At what biaxial strain in the (10-10) plane does the mean nearest-neighbour distance of ScInS2 (P6_3/mmc) reach 2.6838 Å, within 0.0008 Å? Calculations with PBEsol in GPAW answer this. Each run must use one of the listed settings. These are -1, -0.5, 0, +0.5 and +1 %.

Run one is at 0 %. It yields 2.6915 Å. Our value is too high. Because stretching a crystal usually moves its atoms apart, the search moves toward -1 %. That run gives 2.6766 Å.

The linear estimate from the last two runs is -0.52 %. Nearest to that is -0.5 %, which gives 2.6840 Å. This is within the tolerance. The search ends.

The next table collects the runs described above. Their order is the order in which they were made.

```
strain (%)  mean nearest-neighbour distance (Å)
0                                        2.6915
-1                                       2.6766
-0.5                                     2.6840
```